The question was at which pressure the lattice parameter a of KF (rock salt) would be 5.1722 Å, with a tolerance of 0.0200 Å. It was answered by runs with r2SCAN in GPAW. Only the settings 0, 4, 8 and 12 GPa were open to calculation.

The search began at 0 GPa, where the calculation gave 5.3108 Å. The value so far was too high. Since pressure usually shortens the lattice parameters, the next run used 4 GPa, which gave 5.1623 Å. With 5.1623 Å at 4 GPa, the target of 5.1722 Å was met after two runs. Interpolated between the runs, 5.1722 Å itself would have been obtained at about 3.73 GPa.